**Finding a crystal with a chosen mean nearest-neighbour distance among crystals that contain gallium**

Among 12 crystals that contain gallium, we look for a mean nearest-neighbour distance of 2.3384 Å, within 0.0300 Å. The mean nearest-neighbour distance of each candidate is calculated in turn, with MACE-MPA-0 in MACE 0.3.16. For every candidate we already know the mean atomic mass, as the following table shows.

| candidate | mean atomic mass (u) |
|---|---|
| GaInAsP (Pm) | 73 |
| GaIn3S4 (Cmmm) | 68 |
| Ga3In3Sb2As4 (Pm) | 91 |
| AlGa2InP2N2 (P2) | 46 |
| Al2Ga (C2/c) | 41 |
| Zn2Al2GaInO8 (Pm) | 36 |
| Ga3In4As7 (R3m) | 85 |
| Lu2Ga8Co (P4/mmm) | 88 |
| Ga2In2SiO8 (C2/m) | 40 |
| Zn2GaAgS4 (Aem2) | 55 |
| AlGa4As4P (I-4m2) | 64 |
| ZnGaFe6 (P2/m) | 59 |

The search is guided by a trend seen in earlier results for crystals that contain gallium, where a higher mean atomic mass mostly goes with a larger mean nearest-neighbour distance.

The first candidate is AlGa4As4P, and its mean nearest-neighbour distance comes out as 2.4545 Å. To bring the result down, we pick a crystal with a lower mean atomic mass, namely Zn2GaAgS4 at 55 u. The calculation gives 2.3457 Å. That is within the tolerance, so this crystal is the one we wanted.